For 14 crystals that contain selenium I look for an effective hole mass of 1.55 mₑ, allowing 0.05 mₑ. The effective hole mass is calculated in GPAW 26.7.0 with PBEsol, one candidate after another.

The band gap of each candidate is known from earlier calculations and is listed below.

```
candidate	structure	band gap (eV)
Rb2ScInSe4	I-42m	2.119
YCuSe2	P2_1/c	0.835
CsGaSe3	P2_1/c	1.602
GaAg2BTeSe3	P1	0.765
CaLuScTe2Se2	P2/m	0.454
MgZn3Te2Se2	P3m1	0.711
AlAgSeS	Cc	1.402
MgPb5Te3Se3	P3m1	0.619
LiZr2BiSe6	Pmm2	0.324
Zn3CdTeSe3	R3m	0.781
MgCd4HgSe6	Cm	0.515
PdPt3Se4S4	P-1	0.592
Cd2Pb2Te3Se	P3m1	1.178
KNaSe	P4/nmm	2.022
```

Among crystals that contain selenium, a larger band gap has mostly gone with a larger effective hole mass in earlier results. I let this guide which candidate to try. YCuSe2 comes first and gives 0.29 mₑ. That is too low, so I turn to a crystal with a larger band gap: Rb2ScInSe4, whose band gap is 2.119 eV. It gives 1.54 mₑ. So this is the crystal the search was meant to find.